At which number of layers does SiS2 (P4_2/nmc) reach a band gap of 1.42 eV, within 0.01 eV? This is determined by calculations with LDA in ABINIT. Crystal structures were relaxed with r2SCAN+D3(BJ) before these calculations. Calculations are available only at 1, 2, 3 and 4 layers.

At 4 layers, the first calculation yields 1.40 eV.

The search started at an end of the setting range. That run gave a value below the target, so the remaining candidates all lie on one side of it. 2 layers is next and gives 1.45 eV.

Since the target is bracketed by 2 layers and 4 layers, 3 layers is tried next. It gives 1.42 eV.

With 1.42 eV at 3 layers, the target of 1.42 eV is met after three runs.